Which of 13 crystals of space group I-4 has a band gap of 2.354 eV within 0.100 eV? Candidates are calculated one after the other with r2SCAN in VASP 6.6.1.

Values of mean nearest-neighbour distance for each candidate, from earlier calculations, are listed below.

| candidate | mean nearest-neighbour distance (Å) |
|---|---|
| ZnAgPO4 | 1.719 |
| Pd3As | 2.496 |
| In2CdSe4 | 2.616 |
| NiCu2SnS4 | 2.278 |
| BeCuSn2As4 | 2.375 |
| AlTlCdTe4 | 2.705 |
| SiPbO4 | 1.704 |
| HfSiGeSnO8 | 1.782 |
| ZrAlAgTe4 | 2.677 |
| BaCaGe2H4O8 | 1.442 |
| ScZn2PN4 | 1.808 |
| Cu2HgSiTe4 | 2.598 |
| MgHgGe2As4 | 2.490 |

The selection uses a trend from earlier results for crystals of space group I-4: where the mean nearest-neighbour distance is larger, the band gap is mostly smaller.

The search starts with Cu2HgSiTe4, which gives 0.490 eV. Since the value is below the target, NiCu2SnS4 is chosen next for its smaller mean nearest-neighbour distance of 2.278 Å. It yields 0.000 eV. The result for NiCu2SnS4 does not follow the trend in mean nearest-neighbour distance. The search is continued with this in mind. Since the value is below the target, SiPbO4 is chosen next for its smaller mean nearest-neighbour distance of 1.704 Å. It yields 2.312 eV. This meets the target of 2.354 eV, so the search ends with this crystal after three runs.